Using r2SCAN in the unnamed plane-wave code, I calculated the density of states near the Fermi level for one candidate at a time, to find which of 14 films that contain cobalt reaches 0.41 states/eV per atom within 0.02 states/eV per atom.

As a starting point, here are the mean nearest-neighbour distances of the candidates from earlier calculations.

| candidate | crystal structure | film | mean nearest-neighbour distance (Å) |
|---|---|---|---|
| Co3Ni5Ir2Si20(11-20) | – | 9 Å, Ir at the surface | 2.304 |
| Co3Ni2Pt(001) | I4_1/amd | 21.0 Å | 2.482 |
| Al2CoIr(110) | – | 8 Å, Al at the surface | 2.479 |
| CoS(10-10) | NiAs type | 14.3 Å | 2.260 |
| V2CoRuGe2(100) | Pmn2_1 | 3.8 Å | 2.326 |
| Sr2CoCu2S2O2(100) | I4/mmm | 3.8 Å | 2.210 |
| CoNiGe2(010) | Pmn2_1 | 10.7 Å | 2.331 |
| Mn5Al3Co10Sn2(110) | – | 10 Å, Sn at the surface | 2.422 |
| TiCoMo(010) | Ima2 | 11.7 Å | 2.450 |
| ZrCoBC(100) | P4/nmm | 6.7 Å | 1.824 |
| CoNi2IrSi2Ge2(001) | – | 9 Å, Ir at the surface | 2.321 |
| CoNi2PtSi2Ge2(001) | – | 9 Å, Pt at the surface | 2.355 |
| HfCoNiSi2(010) | C2/m | 5.5 Å | 2.305 |
| CoNiSi2(010) | Pmc2_1 | 11.5 Å | 2.234 |

To choose the next candidate, I relied on earlier results for films that contain cobalt: those with a larger mean nearest-neighbour distance mostly show a higher density of states near the Fermi level. The first candidate was CoNi2PtSi2Ge2(001), for which the density of states near the Fermi level came out as 0.44 states/eV per atom. That is too high, so I took a crystal with a smaller mean nearest-neighbour distance next: V2CoRuGe2(100), with a mean nearest-neighbour distance of 2.326 Å. It gave 0.85 states/eV per atom. The result for V2CoRuGe2(100) moved away from the target, against the rule of thumb, so the mean nearest-neighbour distance is evidently not all that counts. I continued the search nonetheless. To bring the value down, the next crystal needed a smaller mean nearest-neighbour distance. I took Sr2CoCu2S2O2(100), with 2.210 Å, and the result was 0.18 states/eV per atom. Joining the last two results by a straight line suggests a mean nearest-neighbour distance of about 2.250 Å. I took CoS(10-10) (2.260 Å), the nearest of those left, and obtained 0.69 states/eV per atom. A linear estimate from the last two results gives a mean nearest-neighbour distance of about 2.233 Å. The closest remaining candidate is CoNiSi2(010), with 2.234 Å, which gave 0.41 states/eV per atom. This is the crystal sought. The search took five runs in total.